I look for the strain along [010] under uniaxial stress at which the uniaxial stress of Ti2NbSi6 (C222) comes to 3.420 GPa, within 0.400 GPa, using PET-OMAD-S in UPET 0.3.1. My calculations cover -1.5, -0.75, +0.75 and +1.5 % and nothing else.

The first run, at −0.75 %, gives −2.030 GPa. Because more stretching needs more tensile stress and the current value is too low, the next setting to try is +0.75 %. It gives 1.886 GPa. A straight line through the last two runs reaches the target at about +1.34 %. The nearest available setting is +1.5 %, which gives 3.679 GPa. With this, the search is done. The result is within the tolerance, and it took three runs.